Out of 10 crystals of space group Cm that contain selenium, one is sought whose formation energy equals -0.656 eV/atom within 0.010 eV/atom. The formation energy is computed candidate by candidate with r2SCAN+D3(BJ) in VASP 6.6.1.

The candidates and their known mean atomic masses are listed below.

| candidate | mean atomic mass (u) |
|---|---|
| ZrTiSn3Se10 | 85.7 |
| W2Mo3Se7S3 | 87.0 |
| Ga6Te2Se3S | 78.5 |
| ZrSn2Se3S3 | 73.5 |
| Al6Te2Se3S | 57.2 |
| Mo3TeSe5 | 90.0 |
| GaIn5Se6 | 93.1 |
| W4Te3Se5 | 126.1 |
| Sn4Se7S | 88.3 |
| In6Te2Se3S | 101.1 |

Among crystals of space group Cm that contain selenium, the mean atomic mass and the formation energy mostly rise together, according to earlier results. The search uses this relation. In6Te2Se3S is calculated first. The result is -0.590 eV/atom. Too high a value calls for a lower mean atomic mass. The candidate Mo3TeSe5, with 90.0 u, is calculated next and gives -0.668 eV/atom. Drawing a straight line through the two latest results gives a mean atomic mass of roughly 91.7 u. Among those left, GaIn5Se6 lies nearest, at 93.1 u. It yields -0.656 eV/atom. This is the crystal that was looked for. No further candidate needs to be examined.